Finding the biaxial strain in the (0001) plane at which GaInSeS (R3m) reaches a chosen minimum direct gap

The aim here is to find the biaxial strain in the (0001) plane at which the minimum direct gap of GaInSeS (R3m) reaches 0.84 eV, within 0.03 eV. This is done with calculations using PBEsol+D3(BJ) in GPAW. For the relaxation of the crystal structures, PBE+D3(BJ) was used, a different method from the one behind these values. Only a fixed set of settings is available for the runs, namely -1.6, -0.8, 0, +0.8 and +1.6 %.

Starting at −1.6 %, the calculated value is 1.01 eV. Since the first result was too high and it came from the setting at the very end of the range, the search had to move in the only direction left. This led to −0.8 %, which gave 0.84 eV. The result is within the tolerance, so the search is complete after two runs.